# The in-plane stress of TiTaV2C4 (P2/c) as a function of biaxial strain in the (100) plane: locating the target

The question for TiTaV2C4 (P2/c) is at which biaxial strain in the (100) plane its in-plane stress reaches -4.2 GPa, within 0.8 GPa. We are answering it with PET-OMAD-S calculations in UPET 0.3.1. The available settings are -1.5, -0.75, +0.75 and +1.5 %, and nothing in between can be run.

At -1.5 %, the starting point, the result is -8.1 GPa.

Our current value is too low, and more stretching needs more tensile stress. That tells us which side to search, so the next setting was -0.75 %, giving -4.0 GPa.

That is within the tolerance, so the search ends here after two runs.